This section searches 11 crystals that contain lithium for a band gap of 5.65 eV, with a tolerance of 0.10 eV. The band gap of each candidate is computed in turn with GPAW at the HSE06@PBE level. All structures used here had previously been relaxed with PBE. The following table gives the known mean atomic mass of every candidate.

| candidate | mean atomic mass (u) |
|---|---|
| Li2TaPO6 (R3) | 32.18 |
| LiPbBO4 (I-4) | 41.28 |
| Li2TaNbO6 (R-3) | 38.37 |
| LiMgF3 (cubic perovskite) | 17.65 |
| KLiTa2O6 (Cmmm) | 50.39 |
| Li2PtH4 (I4/mmm) | 30.43 |
| Li2SbOF5 (P3_1) | 27.40 |
| LiInF2 (P4/mmm) | 39.94 |
| Li2TaAsO6 (R3) | 36.57 |
| KLiBr2 (P4/mmm) | 51.46 |
| LiInTeSe (I2_12_12_1) | 82.08 |

For crystals that contain lithium, earlier results indicate that the band gap is mostly smaller when the mean atomic mass is higher. This rule guided the next choice.

Starting with Li2SbOF5, the calculated band gap is 4.48 eV. The result is too low, so a crystal with a lower mean atomic mass is chosen next: LiMgF3, with 17.65 u. It gives 5.63 eV. This is the crystal being searched for, and the search ends after two runs.